This part searches for a value of the share of Ni replaced by Pt that brings the density of FeNi3 (Cu3Au type) to 17.0 g/cm³. Results within 0.5 g/cm³ count as a match. The method is PBEsol, and the program is the unnamed code. The calculations can only be done at 0, 33.3, 66.7, 83.3 and 100 %.

At 66.7 %, the first run gives 15.9 g/cm³. The first result is too low. It is not yet clear which way to go. To find out, a run at 83.3 % follows. It gives 17.2 g/cm³.

This result is within the tolerance of the target. The search ends here. An interpolation between the runs gives about 80.7 % for exactly 17.0 g/cm³.